### On the pressure required for a chosen density in HfPt6Si6 (P6/mmm)

The task is to determine the pressure that brings the density of HfPt6Si6 (P6/mmm) to 13.252 g/cm³ ± 0.030 g/cm³, by calculations with PBEsol in VASP. The accessible settings are limited to 0, 2.5, 5 and 10 GPa.

A first calculation at 0 GPa yields 12.651 g/cm³. It is established that pressure raises the density. With the value so far too low, the search continues at 5 GPa. The result is 12.961 g/cm³.

A linear estimate from the last two results puts the target near 9.7 GPa. The closest setting available, 10 GPa, gives 13.246 g/cm³. This is within the tolerance, and the search ends.